Aim: among 15 crystals of four elements, find one with a degree of spin polarisation near the Fermi level of 101.65 %, within 3.00 %. Candidates are calculated one by one with r2SCAN+rVV10 in VASP. Geometries come from an earlier relaxation with PBEsol. Each candidate's mean atomic mass is known beforehand. The values are as follows.

| candidate | structure | mean atomic mass (u) |
|---|---|---|
| Ca2TiRuO6 | P4/mmm | 32.5 |
| SrRu2PbO6 | I-42m | 59.3 |
| HfTi2PbO6 | P4/mmm | 57.7 |
| Mn4AlPd2Bi | Cm | 83.6 |
| Ba2CuTeO6 | I4/mmm | 56.2 |
| Sr2VSbO6 | P4/mmm | 44.4 |
| MnFeNi3Pd3 | P-4m2 | 75.8 |
| Co3Pd3Si2Ge | P-6 | 69.4 |
| CoCuPtRu | P4mm | 104.7 |
| MnMoAsP | P3m1 | 64.2 |
| MnFePdPt | P4mm | 103.1 |
| Sr2ZrRuO6 | P4/mmm | 46.4 |
| Sr2VBiO6 | P4/mmm | 53.1 |
| Sr2FeMoO6 | Fm-3m | 42.3 |
| NdV2PbO5 | P4/mmm | 59.3 |

Among crystals of four elements, a higher mean atomic mass has mostly gone with a lower degree of spin polarisation near the Fermi level in earlier results. The search uses this as a guide, within crystals of four elements.

For Co3Pd3Si2Ge, the first candidate, the degree of spin polarisation near the Fermi level is 61.56 %.

Too low. The next candidate should have a lower mean atomic mass, so Sr2FeMoO6 (42.3 u) is tried. It gives 100.00 %.

This is the crystal that was looked for, so the search ends here.